The question is at which strain along [001] under uniaxial stress the volume per atom of Ba2HfRuO6 (Fm-3m) reaches 13.44 Å³, within 0.01 Å³. Calculations with PBEsol in VASP answer it. No runs can be made at settings other than -0.75, 0, +0.75 and +1.5 %.

At 0 %, the first run gives 13.32 Å³. The last result was too low. It follows from physics that stretching a crystal usually gives it more volume. The search accordingly proceeds to +0.75 %. The run gives 13.38 Å³. A linear estimate from the last two runs gives about +1.50 %. The closest setting available is +1.5 %. The run there gives 13.44 Å³. This matches the target of 13.44 Å³ closely enough. The search ends.